**Adjusting thickness of a film with (110) faces to reach a set band gap for LiCdAs (half-Heusler)**

The band gap of LiCdAs (half-Heusler) is to be brought to 0.502 eV (tolerance 0.009 eV) by varying the thickness of a film with (110) faces. Each run uses PBEsol+D3(BJ) in GPAW 26.7.0. All structures had been relaxed with PBE prior to the calculations. The calculations can be done at 4.5, 6.7, 8.9 and 11.2 Å and at no other settings.

The first calculation, at 11.2 Å, yields 0.327 eV. The starting setting was the end of the available range, and its value was too low. The search can move in one direction only. Next: 8.9 Å, giving 0.481 eV. Not yet far enough. Continuing in the same direction to 6.7 Å gives 0.503 eV. That meets the target 0.502 eV within tolerance. Search stopped after three runs.